Which of the crystals of the Cu3Au type that contain silver has the maximum zone-centre phonon frequency without LO shift we are after?

The task is to find which of 8 crystals of the Cu3Au type that contain silver has a maximum zone-centre phonon frequency without LO shift of 270 cm⁻¹, within 3 cm⁻¹. We shall calculate the maximum zone-centre phonon frequency without LO shift with PBE in VASP, taking one candidate after another. The table below lists the mean atomic mass of each candidate, which is already known.

| candidate | mean atomic mass (u) |
|---|---|
| Nb3Ag | 97 |
| NiAg3 | 96 |
| VAg3 | 94 |
| AgSn3 | 116 |
| Al3Ag | 47 |
| NbAg3 | 104 |
| Hf3Ag | 161 |
| TaAg3 | 126 |

Among crystals of the Cu3Au type that contain silver, a higher mean atomic mass has mostly gone with a lower maximum zone-centre phonon frequency without LO shift in earlier results, and this helps us decide what to try next.

1. First, VAg3: the calculation gives 182 cm⁻¹.
2. That falls short of the target, so we choose a candidate with a lower mean atomic mass, namely Al3Ag at 47 u. The calculation gives 269 cm⁻¹.

That is close enough to the target of 270 cm⁻¹, so the search ends with this crystal.